Finding a target effective electron mass among crystals that contain bismuth

The task is to find, among 11 crystals that contain bismuth, one with an effective electron mass of 0.404 mₑ, within 0.030 mₑ. Candidates are calculated one by one with r2SCAN+D4 in VASP. Earlier calculations give the minimum direct gap of each candidate:

| candidate | minimum direct gap (eV) |
|---|---|
| BiSbTe3 (P2/m) | 0.510 |
| Bi2Se3 (R-3m) | 0.665 |
| BiBrO (P4/nmm) | 2.782 |
| Bi2Te3 (R-3m) | 0.737 |
| Hg3Bi2S2Cl8 (C2/m) | 3.459 |
| BiCl (C2/m) | 0.846 |
| BiTeI (P6_3mc) | 1.564 |
| InBiS3 (R3m) | 1.542 |
| Zn3Bi2S2Cl8 (C2/m) | 3.187 |
| BiSbSe3 (R3m) | 0.425 |
| Li5BiO (F-43m) | 0.517 |

For crystals that contain bismuth, a larger minimum direct gap mostly goes with a larger effective electron mass. We use this to pick the next candidate.

Bi2Se3 is calculated first. It gives 0.154 mₑ. Too low. Next comes a crystal with a larger minimum direct gap, BiTeI (1.564 eV). Result: 0.348 mₑ. The value falls short. The choice moves to a larger minimum direct gap: BiBrO, at 2.782 eV. It gives 0.364 mₑ. The last result is too low. So a crystal with a larger minimum direct gap is next: Zn3Bi2S2Cl8, with 3.187 eV. It gives 0.776 mₑ. Summary of the search. Expected range of the minimum direct gap: 2.782 eV to 3.187 eV. Untried candidates in that range: none. Closest result: BiBrO, with 0.364 mₑ. The search ends without finding the wanted crystal.